The strain along [010] under uniaxial stress at which the uniaxial stress of Si13Ge (Cm) comes to 1.50 GPa, within 0.20 GPa, is sought. Calculations were performed with Tersoff in LAMMPS. No settings other than -1.6, -0.8, +0.8 and +1.6 % were considered in the calculations.

The value obtained in the first run, at +1.6 %, is 2.23 GPa. The next run used -0.8 %, which gave -1.11 GPa. This setting was chosen on the side indicated by physics, since more stretching needs more tensile stress and the preceding value was too high.

By a linear estimate from the last two runs, the target lies at about +1.08 %. The run is made at the nearest available setting, +0.8 %, and gives 1.11 GPa. Although 1.50 GPa is bracketed by the results for +0.8 % and +1.6 %, which are neighbouring settings, neither result is close enough to it. No finer setting is available. The best result is 1.11 GPa, for +0.8 %, and linear interpolation puts the target at about +1.08 %.